The task in this entry is to find the biaxial strain in the (001) plane at which the volume per atom of ZnSe (zinc blende) comes to 22.74 Å³, with a tolerance of 0.03 Å³. I use PBEsol in ABINIT. I can only run calculations at the following settings: 0, +1.2, +2.4 and +3.6 %.

At 0 % the result is 22.33 Å³. Because stretching a crystal usually gives it more volume, a value that is too low tells me which side to search. I choose +2.4 % and obtain 22.74 Å³. With this value inside the tolerance, the search is complete after two runs.